I ask at which strain along [001] under uniaxial stress the volume per atom of TiC (rock salt) reaches 9.78 Å³, within 0.01 Å³, and answer this with PBEsol calculations in VASP. Only the settings -2, -1, 0, +1 and +2 % could be computed, so the answer has to be chosen from among them.

A first calculation at 0 % results in 9.90 Å³.

At this point my result was too high. It is known that stretching a crystal usually gives it more volume, so the next setting I chose was -2 %, and it yielded 9.78 Å³.

The result agrees with 9.78 Å³ within the tolerance, which concluded the search. In total I made two runs.